# Adjusting the pressure to obtain a chosen mean nearest-neighbour distance for NbO2 (rutile)

In this section I look for the pressure that brings the mean nearest-neighbour distance of NbO2 (rutile) to 1.988 Å, within 0.002 Å, with calculations done in VASP at the r2SCAN level. Only the settings 0, 3, 6, 9 and 12 GPa were available for the runs.

The first run, at 0 GPa, gives 2.005 Å. It is known that pressure usually brings the atoms closer together. As the current value was too high, this pointed towards 6 GPa, and that run returned 1.988 Å. That is within the tolerance, so this run concluded the search.